I searched 13 crystals of space group R3m for a longitudinal speed of sound of 7.36 km/s within 0.20 km/s. The longitudinal speed of sound of each candidate was computed individually with PBEsol in Quantum ESPRESSO 7.5. Earlier calculations provide the following values of the mean nearest-neighbour distance for the candidates.

| candidate | mean nearest-neighbour distance (Å) |
|---|---|
| ZnHgSe2 | 2.50 |
| HgZnTe2 | 2.70 |
| MgZnSeS | 2.41 |
| Sc2CdO4 | 2.08 |
| HgCdSe2 | 2.65 |
| CdZnS2 | 2.37 |
| ScAlIn2N4 | 2.21 |
| ScInN2 | 2.10 |
| ZnCdSe2 | 2.49 |
| AlInP2 | 2.41 |
| CsClO3 | 1.85 |
| MgScGaO4 | 1.97 |
| Sc2ZnO4 | 2.01 |

For crystals of space group R3m, earlier results indicate that the longitudinal speed of sound is mostly lower where the mean nearest-neighbour distance is larger. I chose the candidates accordingly.

A first calculation for HgCdSe2 gave 3.23 km/s.

The value was too low. Sc2ZnO4 has a smaller mean nearest-neighbour distance (2.01 Å) and gave 7.47 km/s.

Its value matches the target of 7.36 km/s within the tolerance, so this is the crystal I was looking for.